## LaPb3 (Cu3Au type): density against share of Pb replaced by Sn

For LaPb3 (Cu3Au type), the share of Pb replaced by Sn is adjusted until the calculated density lies within 0.200 g/cm³ of 11.354 g/cm³. All runs use LDA in Quantum ESPRESSO. Runs can be performed at 0, 33.3, 66.7 and 100 %, and at no other setting.

The search begins at 66.7 %, where the value obtained is 9.102 g/cm³. Result below target, direction unknown. Second run at 100 %: 7.962 g/cm³. A straight line through the last two runs reaches the target at about 1 %. The nearest available setting is 0 %, which gives 11.220 g/cm³. The tolerance is met, and no further runs are needed. The search took three runs.